Which of 13 crystals of space group P4/nmm has a longitudinal speed of sound of 3.960 km/s, to within 0.100 km/s? The longitudinal speed of sound is obtained candidate by candidate from PBEsol calculations in GPAW.

The mean atomic mass of each candidate is already known and is listed below.

```
candidate  mean atomic mass (u)
CaClF                      31.5
VRuN                       55.3
CsCdP                      92.1
CsLiSe                     72.9
HfSiSe                     95.2
CaAgTeF                    73.6
RbKS                       52.2
BaClF                      63.9
KZnBi                     104.5
NaCuS                      39.5
CsCdSb                    122.4
NaMnAs                     50.9
HfSiS                      79.5
```

The choice of candidates rests on a trend seen in earlier results for crystals of space group P4/nmm, where a higher mean atomic mass mostly comes with a lower longitudinal speed of sound.

The search begins with CsCdP, whose longitudinal speed of sound comes out as 2.891 km/s. This is too low, so a crystal with a lower mean atomic mass is taken next: CaAgTeF, whose mean atomic mass is 73.6 u. It gives 3.953 km/s. This crystal thus meets the target of 3.960 km/s within the tolerance and ends the search after two runs.